BaSrZr2O6 (Amm2): the strain along [010] under uniaxial stress needed for a target transverse strain

Target: a transverse strain of 0.298 %, within 0.040 %, for BaSrZr2O6 (Amm2). Setting varied: strain along [010] under uniaxial stress. Method: PBEsol in VASP 6.6.1. No setting other than -1.5, -0.75, +0.75 and +1.5 % can be run.

Starting at +0.75 %, the value is -0.205 %. The current value is too low, and a crystal that is stretched in one direction usually shrinks across it. This points to -1.5 % as the next setting. It gives 0.431 %. Drawing a straight line through the last two points puts the target near -1.03 %. At -0.75 %, the nearest available setting, the value is 0.212 %. Between -1.5 % and -0.75 % the result crosses 0.298 %, yet neither setting falls within tolerance. The nearer of the two is -0.75 %, giving 0.212 %. Interpolating linearly between them gives about -1.04 % for the target.